Target density of states near the Fermi level within a set of crystals of space group Immm

Among 9 crystals of space group Immm, one is sought whose density of states near the Fermi level equals 0.14 states/eV per atom to within 0.01 states/eV per atom. Calculations with AM05 in VASP 6.6.1 are made for a single candidate at a time. Structural relaxation was carried out separately, with PBEsol, before the present calculations were run. For each candidate, the mean atomic mass is available in advance, as follows.

```
candidate   mean atomic mass (u)
CoNi2Si6                   38.31
CrB4                       19.05
Au8S                      178.65
CuPb2O3                    87.66
MoB4                       27.84
ZrHf2MoPb2                159.76
Al3Ga2                     44.08
Sr2CuO3                    47.80
Ag8S                       99.45
```

The choice is guided by earlier results for crystals of space group Immm, in which a higher mean atomic mass usually accompanies a higher density of states near the Fermi level.

First to be calculated is Ag8S, with a density of states near the Fermi level of 0.19 states/eV per atom. With the value above the target, a candidate with a lower mean atomic mass is needed, and Sr2CuO3 (47.80 u) gives 0.12 states/eV per atom. This is too low, so a crystal with a higher mean atomic mass comes next: CuPb2O3, whose mean atomic mass is 87.66 u. It gives 0.14 states/eV per atom. This meets the target of 0.14 states/eV per atom to within tolerance, and the search among the crystals ends.